At which biaxial strain in the (001) plane does the density of VAsO5 (P-1) reach 3.155 g/cm³, within 0.009 g/cm³? This is determined by calculations with PBE+D3(BJ) in VASP 6.6.1. No settings other than 0, +1, +2 and +3 % were considered in the calculations.

The first run, at 0 %, gives 3.278 g/cm³.

The next run used +2 %, which gave 3.155 g/cm³. This setting was chosen on the side indicated by physics, since stretching a crystal usually lowers its density and the preceding value was too high. This value lies within the tolerance, so the search was concluded after two runs.